### Adjusting the volume per atom of MoSnSeS3 (P3m1) by varying the pressure

Which pressure brings the volume per atom of MoSnSeS3 (P3m1) to 20.58 Å³, within 0.10 Å³, was established by successive rVV10 calculations with VASP. Only the settings 0, 1.5, 3 and 6 GPa can be examined, as the runs are restricted to these values.

The first calculation, at 1.5 GPa, gives 21.21 Å³. Because pressure lowers the volume per atom, a result that is too high points to the side of the range where 6 GPa lies, and the run at that setting gave 19.72 Å³.

A straight line through the last two results reaches the target at about 3.4 GPa. The nearest available setting is 3 GPa, which gives 20.62 Å³. This lies within the tolerance, and the search ended there.

In the table below, the runs described above appear in the sequence in which they were performed.

| pressure (GPa) | volume per atom (Å³) |
|---|---|
| 1.5 | 21.21 |
| 6 | 19.72 |
| 3 | 20.62 |